Sought: the pressure that gives ZrC (rock salt) a density of 6.499 g/cm³ ± 0.020 g/cm³. Method: PBE. Program: CP2K. Calculations are available only at 0, 4, 8, 12 and 16 GPa.

An initial calculation at 4 GPa gives 6.619 g/cm³. The result is too high. The next setting, 0 GPa, was taken on the side indicated by the fact that pressure raises the density. It gave 6.506 g/cm³. The deviation from the target 6.499 g/cm³ is within the tolerance, so the search stops here.